Among 14 crystals that contain tantalum, we look for a formation energy of -2.1384 eV/atom, to within 0.0900 eV/atom, running rSCAN in VASP 6.6.1 for one candidate after another.

Listed below is the mean nearest-neighbour distance for each candidate, taken from earlier calculations.

```
candidate  structure  mean nearest-neighbour distance (Å)
TaMo2N3          R32                               2.1885
TaNbC2        P4/mmm                               2.2373
RbTaN2          R-3m                               2.3206
Ta2MoB6         R-3m                               1.9663
Ta2WMo       Heusler                               2.7875
Ta3NbN4O4         Cm                               1.9505
TaWSb2         P-6m2                               2.7475
TaPbNO2       P4/mmm                               2.1860
TaSi2B          P3m1                               2.2765
YScTa2O8          P2                               1.9656
ScTa           P-3m1                               3.0124
TiTa2W       Heusler                               2.8053
TaNbCN          P3m1                               2.2245
TaAl10W         P312                               2.7466
```

Among crystals that contain tantalum, earlier results show that a larger mean nearest-neighbour distance mostly goes with a higher formation energy, and the choice follows this. With TaPbNO2 as the starting point, the result is -1.7748 eV/atom. Since the result exceeds the target, Ta2MoB6 follows, with a smaller mean nearest-neighbour distance of 1.9663 Å, and yields -0.5443 eV/atom. The result for Ta2MoB6 moved away from the target, against the rule of thumb, so mean nearest-neighbour distance is not all that counts. The search goes on. With the value too high, Ta3NbN4O4 is tried next for its smaller mean nearest-neighbour distance of 1.9505 Å. Result: -2.0837 eV/atom. That matches the target of -2.1384 eV/atom, so this is the crystal the search was looking for. Total: three runs.